Finding the pressure that gives MoSi2 (I4/mmm) a chosen density

Here we search for one setting. What pressure brings the density of MoSi2 (I4/mmm) to 6.40 g/cm³? We accept any result within 0.01 g/cm³. The runs use VASP with SCAN. Our choice is limited to 0, 2.5, 5 and 7.5 GPa. Any other setting is outside what we can compute.

Our starting point is 0 GPa. There the value is 6.32 g/cm³.

So far the value is too low. Since pressure raises the density, the search moves to 2.5 GPa. That run gives 6.40 g/cm³.

That is within the tolerance, so the search ends.